Screening films that contain germanium for a prescribed work function

The aim is to find, among 12 films that contain germanium, a crystal whose work function equals 4.906 eV to within 0.030 eV. Candidates are evaluated successively by PBEsol calculations with GPAW.

The mean nearest-neighbour distance of each candidate, known from earlier calculations, is listed below.

```
candidate        crystal structure                    film  mean nearest-neighbour distance (Å)
FeGe(10-10)                 P6/mmm                  15.6 Å                               2.4183
ZrTiSi2Ge2(100)                 C2                   8.7 Å                               2.5755
VMoGe4(100)                 P2_1/m                  12.6 Å                               2.5486
LiTlGe(10-10)               P6_3mc                  11.7 Å                               2.7260
TiGe2(010)                    Fddd                  10.7 Å                               2.5942
SrNi2GeAs(101)                   –  8 Å, Ge at the surface                               2.4231
GeC3(100)                     Imm2                   7.1 Å                               1.5894
NiGe(110)                     Pnma                   7.2 Å                               2.2864
Li2CdGe(110)               Heusler                   6.7 Å                               2.6831
MoSiGe(100)                   I4mm                   8.1 Å                               2.5799
TiNbSi3Ge(100)                  C2                   8.4 Å                               2.5655
MnFeGe2(100)                  P2_1                   4.6 Å                               2.4133
```

Within films that contain germanium, a larger mean nearest-neighbour distance has mostly been found together with a smaller work function in previous results, and this observation informs which candidate is examined next.

1. Calculation of the work function of NiGe(110), the first candidate, gives 4.534 eV.
2. The value lies below the target. The next candidate, GeC3(100), has a smaller mean nearest-neighbour distance of 1.5894 Å and gives 4.902 eV.

This crystal is therefore the one sought, and the search ends after two runs.